We looked for the strain along [100] under uniaxial stress at which the transverse strain of Li5TaO5 (C2/m) comes to -0.118 %, give or take 0.030 %. All runs were done with rSCAN in VASP 6.6.1. Runs exist for -1.6, -0.8, +0.8 and +1.6 % and for no other settings.

The search begins at -1.6 %, with a result of 0.263 %. The value so far is too high. Since a crystal that is stretched in one direction usually shrinks across it, the next setting to try is +0.8 %, which gives -0.128 %. The run at +0.8 % gives -0.128 %, close enough to -0.118 %. That took two runs in total. For exactly -0.118 %, interpolation between the runs suggests about +0.739 %.